The question is at which strain along [0001] under uniaxial stress the electron–phonon coupling constant of Cd (hcp) reaches 0.961, within 0.020. Calculations with r2SCAN in the unnamed code answer it. Calculations are available only at -0.8, 0, +0.8 and +1.6 %, so the answer must be chosen from these settings.

At 0 %, the starting point, the result is 0.852. The result lies below the target, but one run cannot tell which way the setting should move. A run at +0.8 % gives 0.970. This meets the target of 0.961 within the tolerance, and no further runs are needed. An interpolation between runs gives about +0.739 % as the setting for exactly 0.961.